The aim here is to find the strain along [11-20] under uniaxial stress at which AlIn2Sb3 (P3m1) has a uniaxial stress of -0.674 GPa, within 0.100 GPa, using LDA calculations in GPAW 26.7.0. No intermediate settings are available, as runs are limited to -2, -1, +1 and +2 %.

We start at +1 %, which gives 0.660 GPa. At this point the result is too high. It is known that more stretching needs more tensile stress, so the search moves to -1 %, obtaining -0.695 GPa. The run at -1 % gives -0.695 GPa, which is close enough to -0.674 GPa. In total, two runs were needed. For reference, interpolating between runs places exactly -0.674 GPa at around -0.97 %.